### Adjusting biaxial strain in the (0001) plane to reach a given density in Si7SnC8 (P3m1)

Goal: a density of 3.763 g/cm³ for Si7SnC8 (P3m1), within 0.010 g/cm³, set by biaxial strain in the (0001) plane. All runs are PBE calculations in Quantum ESPRESSO. Calculations can be set up at -1.6, -0.8, 0, +0.8 and +1.6 % and at no other settings.

The search begins at 0 %, with a result of 3.820 g/cm³. Stretching a crystal usually lowers its density. As the value is too high, +0.8 % is the next setting to try. It gives 3.767 g/cm³. This is close enough to 3.763 g/cm³. The search is complete.